### Selecting from crystals that contain indium by formation energy

Among 15 crystals that contain indium, we look for one whose formation energy equals -0.40 eV/atom to within 0.04 eV/atom. The formation energy is calculated with PBE in VASP 6.6.1, one candidate after another. The mean atomic mass of each candidate is known beforehand and is listed below.

| candidate | structure | mean atomic mass (u) |
|---|---|---|
| In4SbAs2P | R3m | 95.23 |
| Sc2AlInN4 | Pmmm | 35.97 |
| Y3In2BN6 | P4mm | 49.27 |
| In8AsN7 | Cm | 68.22 |
| InPd5P | P4/mmm | 96.84 |
| ZnIn3Pt2 | R3m | 133.33 |
| Al2GaIn5As2P6 | Cm | 64.59 |
| Al4GaInN6 | P3m1 | 31.38 |
| Al2Ga3InP3N3 | P31m | 42.74 |
| AlIn3Ag4 | P-6m2 | 100.37 |
| GaIn4Sb3As2 | I-4m2 | 104.41 |
| InNi6Sn | P4/mmm | 73.21 |
| Al3GaIn2Sb6 | Cm | 92.57 |
| Ga4InSb2As3 | Imm2 | 86.20 |
| InI3O9 | P6_3 | 49.19 |

Since earlier results for crystals that contain indium mostly pair a higher mean atomic mass with a higher formation energy, we can use the mean atomic mass to steer the search among these candidates.

We start with Sc2AlInN4, whose formation energy comes out as -1.07 eV/atom. To raise the result, a candidate with a higher mean atomic mass is selected: In4SbAs2P (95.23 u), giving -0.18 eV/atom. If we draw a straight line through the last two results, the target falls at a mean atomic mass of roughly 80.58 u. The closest remaining candidate is Ga4InSb2As3, at 86.20 u, which yields -0.22 eV/atom. A straight line through the last two results puts the target at a mean atomic mass of about 45.56 u. Of the crystals left, Al2Ga3InP3N3 comes nearest, with 42.74 u, and it gives -0.40 eV/atom. Since this is within the tolerance of the target, this crystal is the one we were looking for.